**On the biaxial strain in the (0001) plane required for a given mean nearest-neighbour distance of Ga7InP8 (P3m1)**

Which biaxial strain in the (0001) plane brings the mean nearest-neighbour distance of Ga7InP8 (P3m1) to 2.3583 Å, within 0.0006 Å? Calculations with LDA in VASP can answer this. The available settings are limited to 0, +1, +2 and +3 %, so the answer has to be taken from among these.

At 0 %, the calculation gives 2.3496 Å. Because stretching a crystal usually moves its atoms apart, and the current value is too low, the appropriate next step is +2 %. The run there gives 2.3584 Å. This meets the target within the tolerance. The search is complete after two runs. By interpolating the calculated results, the setting for exactly 2.3583 Å comes out at approximately +1.98 %.